Finding a crystal with a given elastic constant C33 among crystals of four elements

Using SevenNet with SevenNet-l3i5, the elastic constant C33 was computed candidate by candidate to find which of 10 crystals of four elements comes to 68 GPa within 10 GPa.

From earlier calculations, the mean nearest-neighbour distance is already known for every candidate. These values are collected below.

| candidate | mean nearest-neighbour distance (Å) |
|---|---|
| CsLaBi2O7 (P4/mmm) | 2.2639 |
| Li2NbBiO6 (P4/m) | 2.0991 |
| In6SbAs2P3 (P-4m2) | 2.6394 |
| Na2AlBSe4 (I-4) | 2.3468 |
| NaTi2BiO6 (P4/mmm) | 2.0958 |
| Sr3Ti2NbO9 (P4/mmm) | 2.1403 |
| Hf2SiGe3N8 (R-3m) | 1.9946 |
| NaLiTa2O6 (R32) | 2.0406 |
| SrZrNi4Si4 (P4mm) | 2.4227 |
| Mg3GaInO6 (R3m) | 1.9939 |

Since, for crystals of four elements, a larger mean nearest-neighbour distance has mostly been found together with a lower elastic constant C33, this trend served as a guide for the choice.

To begin, NaLiTa2O6 is taken, giving an elastic constant C33 of 238 GPa.

Too high. A crystal with a larger mean nearest-neighbour distance is chosen, Na2AlBSe4 (2.3468 Å), and gives 34 GPa.

Next, CsLaBi2O7 is chosen, since its mean nearest-neighbour distance of 2.2639 Å lies nearest to 2.2958 Å, where a straight line through the last two results meets the target. It gives 74 GPa.

This matches 68 GPa within the tolerance, and the search ends with this crystal.